One at a time, 9 crystals of space group Cmc2_1 are calculated with AM05 in SIESTA until one gives a formation energy of -1.27 eV/atom within 0.05 eV/atom.

Previously calculated values of the mean nearest-neighbour distance for all candidates are collected in the table that follows.

```
candidate  mean nearest-neighbour distance (Å)
Na2GeO3                                 1.9524
Ti2N2O                                  1.8454
ZnCd2Te3                                2.7140
MgHg2O3                                 2.0544
MgZn2O3                                 1.9744
Na2SiO3                                 1.8603
Ti2SN2                                  1.9728
Na2NiO2                                 2.0584
MgTi2O5                                 1.9185
```

Guided by earlier results for crystals of space group Cmc2_1, in which a larger mean nearest-neighbour distance mostly accompanies a higher formation energy, the search picks candidates accordingly.

1. The calculation for MgZn2O3 comes first and returns -1.94 eV/atom.
2. A larger mean nearest-neighbour distance is needed, and MgHg2O3 (2.0544 Å) is calculated next, returning -1.24 eV/atom.

This crystal is the one sought, and the search ends after two runs.